## A wanted ionisation energy among films that contain cadmium

We look for an ionisation energy of 6.16 eV, within 0.06 eV, among 11 films that contain cadmium. Each candidate is calculated in turn with r2SCAN in VASP 6.6.1.

Earlier calculations give the following values of band gap for the candidates.

| candidate | crystal structure | film | band gap (eV) |
|---|---|---|---|
| CdPbAsP(010) | Cc | 4.3 Å | 1.0 |
| BaCdSbF(100) | P4/nmm | 6.8 Å | 0.6 |
| CdTe(10-10) | wurtzite | 15.9 Å | 1.6 |
| CdPb4Te5(110) | I4/m | 21.2 Å | 0.7 |
| Zn2CdS3(110) | Cmc2_1 | 11.7 Å | 2.6 |
| CdSiSbN(11-20) | P3m1 | 7.8 Å | 1.3 |
| CdGeP2(110) | I-42d | 6.1 Å | 0.8 |
| ZnCd2Se2S(100) | I-4m2 | 10.5 Å | 1.8 |
| ZnCdSe2(11-20) | P3m1 | 8.3 Å | 2.2 |
| CdSe(11-20) | wurtzite | 4.3 Å | 2.5 |
| CdHClO(11-20) | P6_3mc | 5.5 Å | 3.5 |

In previous results for films that contain cadmium, the ionisation energy is mostly higher when the band gap is larger. That trend guides which candidate to try.

1. The first candidate is Zn2CdS3(110), with an ionisation energy of 6.28 eV.
2. The result is too high. We move to a crystal with a smaller band gap, CdSe(11-20) (2.5 eV), which gives 6.17 eV.

The calculation for CdSe(11-20) gives 6.17 eV, which meets the target. This took two runs.